The question was which biaxial strain in the (100) plane gave Al8GaInAs10 (Cm) a strain normal to the plane of 0.7 %, within 0.1 %. It was answered with calculations using PET-OMat-S in UPET. The set of settings at which runs could be made was restricted to -2, -1, +1 and +2 %.

The search began at +1 %, which gave −0.6 %. At this point the result was too low. It is known that a crystal that is stretched in a plane usually gets thinner across it. The search therefore moved to −1 %, which gave 0.6 %. This met the tolerance, and no further runs were needed. In total, two runs were made.